We look for the biaxial strain in the (010) plane that brings the in-plane stress of Sc3Ir2RuP3 (Amm2) to 5.563 GPa (tolerance 0.700 GPa), calculating with LDA in SIESTA. Runs are restricted to -2, -1, +1 and +2 %, and no other settings can be requested.

At +1 %, the calculation gives 3.753 GPa.

More stretching needs more tensile stress. With the value so far too low, the search continues at +2 %, which yields 7.188 GPa. Neither +1 % nor +2 % gives a result within the tolerance, although the target 5.563 GPa lies between them and no setting lies in between. Of the two, +2 % is closer, with 7.188 GPa. A linear estimate places the target at about +1.5 %.